In this example we had 8 crystals that contain platinum and wanted to find one with an effective electron mass of 0.41 mₑ, within 0.01 mₑ. We calculated the effective electron mass with PBE in ABINIT, one candidate at a time. For each candidate, the band gap was available from earlier calculations, and we gathered these values into the table below.

<table>
<tr><th>candidate</th><th>structure</th><th>band gap (eV)</th></tr>
<tr><td>ZrPtS4</td><td>Imma</td><td>0.5</td></tr>
<tr><td>CsPt2Se3</td><td>R-3m</td><td>1.0</td></tr>
<tr><td>Zr2PtSnS8</td><td>C2/m</td><td>0.5</td></tr>
<tr><td>K2PtBr6</td><td>Fm-3m</td><td>1.2</td></tr>
<tr><td>K2PtCl6</td><td>Fm-3m</td><td>1.8</td></tr>
<tr><td>Sr2PtSO6</td><td>I4/m</td><td>1.4</td></tr>
<tr><td>K2PtI6</td><td>Fm-3m</td><td>0.4</td></tr>
<tr><td>K2PtH6</td><td>Fm-3m</td><td>4.0</td></tr>
</table>

Our choice was guided by earlier results for crystals that contain platinum. In those, a larger band gap had mostly come with a larger effective electron mass.

The search started with K2PtI6. The calculation gave 0.35 mₑ. This was too low, so next we chose a crystal with a larger band gap: ZrPtS4, whose band gap is 0.5 eV. It gave 0.41 mₑ. That was close enough, and we had found the crystal we were after.